Calculations with PBE in the unnamed code are used to find the pressure at which the lattice parameter c of Mn3Co3SbAsP (P-6) equals 3.5620 Å to within 0.0030 Å. Within this work, runs are possible at 0, 2.5, 5 and 7.5 GPa and at no other settings.

First, 0 GPa is tried, giving 3.6069 Å. It is known that pressure usually shortens the lattice parameters. With the present value too high, the next run therefore uses 5 GPa, which yields 3.5626 Å. With this value inside the tolerance, the search is complete after two runs.